## Identifying, among crystals of space group I-4m2 that contain antimony, a crystal with the required formation energy

Calculations with Quantum ESPRESSO 7.5, using LDA, are performed candidate by candidate in order to find which of 9 crystals of space group I-4m2 that contain antimony has a formation energy of 0.300 eV/atom, within 0.020 eV/atom. The following table lists the known mean atomic mass of all candidates.

```
candidate   mean atomic mass (u)
InB2Sb2As                     76
Ga3SbAs2                      80
In5SbAs2P2                    91
Ga3SbN2                       60
AlIn6Sb7                     112
Ga3SbP2                       65
Ga2InSb2As                    95
LiLaSb2O7                     46
In2BSb3                      101
```

For crystals of space group I-4m2 that contain antimony, previous results indicate that the formation energy tends to be higher when the mean atomic mass is higher. This tendency informs which candidate is tried.

Starting with In5SbAs2P2, one obtains a formation energy of −0.157 eV/atom. The value lies below the target, and In2BSb3, whose mean atomic mass of 101 u is higher, is tried next. The result is 0.287 eV/atom. The target of 0.300 eV/atom is matched to within the tolerance, and the search among the crystals stops here.